The goal is the pressure at which Pb2SeS (R-3m) has a minimum optical phonon frequency of 63.2 cm⁻¹, to within 1.0 cm⁻¹. Each run uses PBE in CP2K. The choice of setting is limited to 0, 1.5, 3 and 4.5 GPa.

We start at 0 GPa and get 29.2 cm⁻¹.

The value from the first run is too low. That run used an extreme setting, so every remaining setting lies on one side. We try 1.5 GPa next and get 50.9 cm⁻¹.

The linear estimate from the last two runs is about 2.4 GPa. We take 3 GPa, the nearest available, and obtain 59.9 cm⁻¹.

The direction was right, the step too small. Next is 4.5 GPa, which gives 63.2 cm⁻¹.

That is within the tolerance, so no further run is needed. Total: four runs.